At what biaxial strain in the (0001) plane does the in-plane stress of TiSiC2 (R3m) come to -3.193 GPa, give or take 0.600 GPa? This search answers the question with PET-OMat-S+D3(BJ) calculations run in UPET 0.3.1. Runs are available at -1.5, -0.75, +0.75 and +1.5 % and at no other settings.

Starting at -1.5 %, we get a result of -6.494 GPa.

The value obtained so far is too low. Since more stretching needs more tensile stress, the next run uses -0.75 %, which gives -3.254 GPa.

That is within the tolerance, and the search stops here, after two runs in total.